The aim is to find the share of Ge replaced by Hf at which Si3Ge3N8 (Pm) has a lattice parameter c of 7.832 Å within 0.010 Å, using PBEsol calculations in VASP. Runs are available only at 0, 33.3, 66.7 and 100 %.

The first run, at 33.3 %, gives 7.915 Å. The value exceeds the target. With a single point the direction is unknown, so the next run is at 66.7 %, giving 7.992 Å. That moved away from the target. The search turns to the other side, at 0 %, giving 7.828 Å. The search is complete after three runs, since this value is within the tolerance.